Among 14 crystals that contain sulfur, I looked for one with a maximum zone-centre phonon frequency without LO shift of 166.37 cm⁻¹ (within 6.00 cm⁻¹), calculating the candidates one after another with MACE-MPA-0 in MACE.

The table below lists the volume per atom for each candidate, taken from earlier calculations.

```
candidate   structure  volume per atom (Å³)
Zn4CdSeS4         R3m                 22.06
CaOsS3         I4/mcm                 18.98
CaSiGe2S5          Cm                 22.00
Zn2Cd2TeS3       P3m1                 25.31
MgMnCd2S4          Pm                 24.41
Pb6Se5S          C2/m                 29.73
AlGa3S6            R3                 18.54
ScInAu2S4      P222_1                 25.46
Au8SO3          P-42m                 19.48
Na2Li2SO          R3m                 15.99
Zn7Se3S4          R3m                 21.69
MnAg2SnS4       I-42m                 23.90
La2TiCuS6       Fm-3m                 20.92
MnZnCd2S4          Cm                 23.61
```

Among crystals that contain sulfur, earlier results indicate that a larger volume per atom usually goes with a lower maximum zone-centre phonon frequency without LO shift. That trend is used to guide the search. For the first candidate, AlGa3S6, the calculated maximum zone-centre phonon frequency without LO shift is 339.90 cm⁻¹. As the result lies above the target, the search continues with ScInAu2S4, where the volume per atom is larger at 25.46 Å³, and obtains 347.07 cm⁻¹. This is a step away from the target for ScInAu2S4, which the rule of thumb did not predict, so the volume per atom is not the whole story. The search continues with the remaining candidates. Being too high, this calls for a candidate with a volume per atom that is larger. Pb6Se5S, at 29.73 Å³, gives 165.23 cm⁻¹. This crystal fits the requirement, so no further candidates need to be checked.